At what pressure does the minimum direct gap of Li2O (antifluorite) come to 5.37 eV (within 0.04 eV)? To find out, we ran LDA calculations in Elk 10.4.9. The crystal structures had been relaxed with PBEsol before these calculations. The available settings are 0, 2.5, 5 and 10 GPa, and no others can be run.

We start at 5 GPa and get 5.82 eV. The value is too high, but one run does not show the direction. We try 0 GPa next and get 5.40 eV. This falls inside the tolerance, so the search is finished.